## Finding the share of Ga replaced by In that gives Ga2AsN (P-4m2) a chosen mean nearest-neighbour distance

We want the mean nearest-neighbour distance of Ga2AsN (P-4m2) to come to 2.357 Å, within 0.010 Å, and ask which share of Ga replaced by In achieves this. The answer comes from PET-OMat-S calculations in UPET 0.3.1. We can carry out runs at 0, 25, 50, 75 and 100 % and at no other settings.

At 0 %, the starting point, the result is 2.164 Å. Starting at an end of the range gave a value that was too low. That leaves a single direction to search in, and the next choice is 50 %. It yields 2.210 Å. We moved in the right direction, but too little. The next run, further on at 75 %, gives 2.231 Å. Right direction, not far enough. At 100 %, one step further, the result is 2.358 Å. This result lies within the tolerance, which completes the search. An exact value of 2.357 Å would lie, by interpolation, at about 99.8 %.

Here are all the runs from this section, arranged in the order in which they were performed.

| share replaced (%) | mean nearest-neighbour distance (Å) |
|---|---|
| 0 | 2.164 |
| 50 | 2.210 |
| 75 | 2.231 |
| 100 | 2.358 |